### Share of As replaced by P needed for a given density in Ga3SbAs2 (Imm2)

This search varies the share of As replaced by P for Ga3SbAs2 (Imm2). The target is a density of 4.92 g/cm³, give or take 0.03 g/cm³. The calculations use PET-OMat-S in UPET 0.3.1. The runs are limited to 0, 25, 50, 75 and 100 %.

At 25 %, the first run yields 5.03 g/cm³.

Too high so far. To find the direction, we try 50 %. The result is 4.90 g/cm³.

This falls within the tolerance of the target value, 4.92 g/cm³. The search ends after two runs.